### The pressure at which SiSnPbC (P3m1) attains a chosen lattice parameter a

We next determine the pressure that gives SiSnPbC (P3m1) a lattice parameter a of 3.37 Å, within 0.01 Å, through a series of rev-vdW-DF2 calculations in CP2K. Runs are available at 0, 1.5, 3 and 4.5 GPa and at no other settings.

At 3 GPa, the starting point, the result is 3.35 Å. The value so far is too low. Since pressure usually shortens the lattice parameters, the next run moved to 0 GPa, which gave 3.39 Å. The linear estimate based on the last two runs is about 1.5 GPa. Running at 1.5 GPa, the nearest setting on offer, gives 3.37 Å. This is close enough to 3.37 Å to satisfy the tolerance, and the search stops at this point.